The aim is a crystal with a density of states near the Fermi level of 0.197 states/eV per atom, within 0.040 states/eV per atom, chosen from 17 films with (010) faces. Candidates are calculated one by one with rev-vdW-DF2 in CP2K 2026.2. I start from the mean nearest-neighbour distance of the candidates, which is known from earlier calculations:

| candidate | crystal structure | film | mean nearest-neighbour distance (Å) |
|---|---|---|---|
| TaNb2Ru4W(010) | – | 12 Å, W at the surface | 2.608 |
| TiNi(010) | – | 10 Å, Ni at the surface | 2.456 |
| WMo(010) | Cmmm | 6.7 Å | 2.680 |
| Ti5Ni3Pd2(010) | – | 10 Å, Pd at the surface | 2.487 |
| PdSn(010) | Pnma | 7.9 Å | 2.707 |
| NiSi2P3(010) | – | 11 Å, P at the surface | 2.247 |
| Ti2SiGe(010) | – | 7 Å, Ge at the surface | 2.642 |
| TaNb2VRu4(010) | – | 12 Å, V at the surface | 2.582 |
| NiSi2SbP2(010) | – | 11 Å, Sb at the surface | 2.332 |
| NiSi2AsP2(010) | – | 11 Å, As at the surface | 2.286 |
| Ti5Ni3Pt2(010) | – | 10 Å, Pt at the surface | 2.486 |
| Hf2TaC3(010) | Immm | 9.1 Å | 2.211 |
| Pt2SiGe(010) | Pmc2_1 | 6.0 Å | 2.386 |
| Ge3Pb3S2O10(010) | – | 10 Å, S at the surface | 2.031 |
| TiTaNb2Ru4(010) | – | 12 Å, Ti at the surface | 2.641 |
| TaNb3Ru4(010) | – | 12 Å, Nb at the surface | 2.641 |
| HfTiN2(010) | Pmmn | 8.8 Å | 2.115 |

Earlier results tell me that, for films with (010) faces, the density of states near the Fermi level mostly follows the mean nearest-neighbour distance. This guides which candidate I try next.

1. For Ti2SiGe(010), the first candidate, I find 0.813 states/eV per atom.
2. Too high, then. I move to NiSi2AsP2(010), whose mean nearest-neighbour distance is smaller at 2.286 Å, and get 0.420 states/eV per atom.
3. A linear estimate from the last two runs gives a mean nearest-neighbour distance of about 2.084 Å. The closest candidate still available is HfTiN2(010), at 2.115 Å, and it comes out at 0.442 states/eV per atom.
4. The result for HfTiN2(010) moved away from the target, against the rule of thumb, so the mean nearest-neighbour distance is not all that matters. I carry on with the search. Since the value lies above the target, I choose a crystal with a smaller mean nearest-neighbour distance. This is Ge3Pb3S2O10(010) (2.031 Å), which gives 0.200 states/eV per atom.

That meets the target 0.197 states/eV per atom within the tolerance, so the search ends with this crystal.